## Which biaxial strain in the (001) plane gives Au2PbSbP (Amm2) the right density of states near the Fermi level

So, for Au2PbSbP (Amm2): which biaxial strain in the (001) plane brings its density of states near the Fermi level to 0.481 states/eV per atom, to within 0.004 states/eV per atom? We'll work it out with PBE, using VASP 6.6.1. Keep in mind that the choices are 0, +1.5, +3 and +4.5 %. We can't do a run at any other setting.

Starting at 0 %, we get 0.393 states/eV per atom.

Here the first run already used the outermost setting and landed too low. With only one side left to try, we take +3 %, and the result is 0.453 states/eV per atom.

From a straight line through the last two runs, the target should be around +4.4 %. We run at +4.5 %, the nearest available setting, and get 0.480 states/eV per atom.

That's within the tolerance of the target, so we can stop here.

For reference, this is the full list of runs, kept in the order we ran them.

```
strain (%),DOS within 0.2 eV of the Fermi level (states/eV per atom)
0,0.393
3,0.453
4.5,0.480
```